Here is a search problem. For InTlSe2 (I4/mcm), at which pressure does the band gap come to 0.78 eV within 0.02 eV? The runs use SCAN in VASP. The atomic positions and cell shapes were taken from a relaxation with PBEsol. Keep in mind that results can be obtained for 0, 1.5, 3, 4.5 and 6 GPa only, so those are the settings we can check.

We start at 4.5 GPa. The result is 0.41 eV.
The value is below the target, but a single run does not show the direction. A second run at 3 GPa gives 0.53 eV.
The last two runs define a straight line that meets the target at around −0.1 GPa. At 0 GPa, the closest setting, we get 0.79 eV.
We are within the tolerance now, and the search stops.